Aim: find the strain along [1-100] under uniaxial stress at which the volume per atom of PtSn (NiAs type) reaches 21.02 Å³, within 0.01 Å³. Calculations with MACE-MPA-0 in MACE 0.3.16 answer this. Runs are possible only at -2, -1, 0, +1 and +2 %.

Run 1 is at +1 %. It gives 20.98 Å³. The value so far is too low. Since stretching a crystal usually gives it more volume, the next setting is +2 %. It gives 21.02 Å³. The result is close enough to the target. No further run is needed.